Finding the share of Be replaced by Si that gives Be5Au (F-43m) a wanted density of states near the Fermi level

This entry determines, by PBEsol calculations in GPAW, the share of Be replaced by Si at which Be5Au (F-43m) attains a density of states near the Fermi level of 0.270 states/eV per atom within 0.006 states/eV per atom. The structures used here had been relaxed beforehand with PBE, not with the method of the calculations themselves. Calculations can be done at 0, 2.5, 5 and 20 % and at no other settings.

A first calculation at 2.5 % yields 0.172 states/eV per atom. That is too low, and one run does not show which way to go, so I make a second run at 5 %. It gives 0.174 states/eV per atom. The change was in the right direction but too small, so I take 20 % next and obtain 0.268 states/eV per atom. This result lies close enough to 0.270 states/eV per atom, and the search ends after three runs.